# ZrSi (Pnma): setting the mean nearest-neighbour distance with the thickness of a film with (010) faces

We want to find the thickness of a film with (010) faces at which ZrSi (Pnma) has a mean nearest-neighbour distance of 2.543 Å, give or take 0.001 Å. To find it, we run PET-OMAD-S calculations in UPET 0.3.1. The available settings are limited to 3.8, 5.7, 7.5 and 9.4 Å.

Our first try is at 3.8 Å, which gives 2.526 Å. The value from the first run, made at one end of the range of settings, is too low. The remaining candidates all lie on one side of it. Taking 7.5 Å next, we get 2.546 Å. The target lies between the results at 3.8 Å and 7.5 Å, so we try 5.7 Å, which lies between them. It gives 2.543 Å. This lies within the tolerance around the target of 2.543 Å, and the search stops after three runs.

The table below lists all the runs described above, in the order in which they were made.

```
thickness (Å)  mean nearest-neighbour distance (Å)
3.8                                          2.526
7.5                                          2.546
5.7                                          2.543
```